Among 8 boron-doped crystals that contain nitrogen, the aim is a change in volume per atom of 1.2 % within 0.1 %. Candidates are calculated one after another with r2SCAN+rVV10 in the unnamed code.

Earlier calculations give the following values of distance to the site's neighbours for the candidates.

```
candidate,crystal structure,defect,mean distance to neighbours (Å)
Y4HfN5,I4/m,"B-doped, cell of 30 atoms",2.42
Y2CN2O2,P6_3/mmc,"B-doped, cell of 42 atoms",1.33
WMoN2,P3m1,"B-doped, cell of 32 atoms",2.17
W2N3,P6_3/mmc,"B-doped, cell of 40 atoms",1.54
GaN,zinc blende,"B-doped, cell of 32 atoms",1.65
WN,WC type,"B-doped, cell of 36 atoms",2.19
CuCSN,R3m,"B-doped, cell of 52 atoms",1.26
ZrN,rock salt,"B-doped, cell of 32 atoms",2.30
```

Guiding the choice is a trend seen in earlier results for boron-doped crystals that contain nitrogen: a larger distance to the site's neighbours mostly goes with a larger change in volume per atom.

First comes B-doped WMoN2, whose change in volume per atom comes out as 0.6 %.

Too low. Moving to a larger distance to the site's neighbours, the next choice is B-doped ZrN (2.30 Å), which yields 1.2 %.

That is close enough to 1.2 %, so the search stops after two runs.